Our question concerns CdSiAs2 (I-42d): for which share of As replaced by Sb is its lattice parameter a equal to 6.13 Å, within a tolerance of 0.02 Å? We answer it by calculation, using VASP with HSE06. It should be kept in mind that runs are possible at 0, 25, 50, 75 and 100 % and at no other settings.

At 25 %, the calculated value is 6.02 Å. The value is below the target, but one run alone does not show which way to move. A second run at 0 % yields 5.91 Å. The last two runs define a straight line, which crosses the target at approximately 50 %. At the nearest available setting, 50 %, we obtain 6.13 Å. This is within the tolerance of the target, so the search ends here after three runs.

All of the calculations described above are gathered below, listed in the order in which they were made.

| share replaced (%) | a (Å) |
|---|---|
| 25 | 6.02 |
| 0 | 5.91 |
| 50 | 6.13 |